The runs below search 11 crystals that contain magnesium for one whose volume per atom is 12.89 Å³, allowing 0.50 Å³ either way. Each run covers one candidate and uses MACE-MPA-0+D3(BJ) in MACE.

For every candidate, the mean atomic mass is already known. It is given in the following table.

| candidate | structure | mean atomic mass (u) |
|---|---|---|
| MgCdSeS | P3m1 | 61.9 |
| MgZnO2 | P-6m2 | 30.4 |
| MgZnCd2S4 | P3m1 | 55.3 |
| Mg5Zn2O7 | C2/m | 26.0 |
| Mg4ZnO5 | I4/mmm | 24.3 |
| Mg4TiSiO8 | F-43m | 21.5 |
| MgZn2Cd3O6 | P3m1 | 49.0 |
| Mg2ZnCdO4 | R3m | 36.3 |
| MgSe | rock salt | 51.6 |
| MgZnCl4 | P2/m | 38.6 |
| Mg2Zn5CdO8 | Pm | 38.5 |

For crystals that contain magnesium, the mean atomic mass and the volume per atom have mostly risen together in earlier results. Those with a higher mean atomic mass tend to have a larger volume per atom, and this guides the choice.

The search starts with MgCdSeS, whose volume per atom turns out to be 25.65 Å³. That is above the target. The next candidate therefore has a lower mean atomic mass: Mg2ZnCdO4, at 36.3 u, which gives 10.45 Å³. By a linear estimate from the last two results, the target corresponds to a mean atomic mass near 40.4 u. The closest remaining candidate is MgZnCl4 (38.6 u), which yields 21.88 Å³. The last result is too high, so a crystal with a lower mean atomic mass is next: Mg2Zn5CdO8, whose mean atomic mass is 38.5 u. It gives 12.57 Å³. The search stops here, since this crystal is the one that was looked for.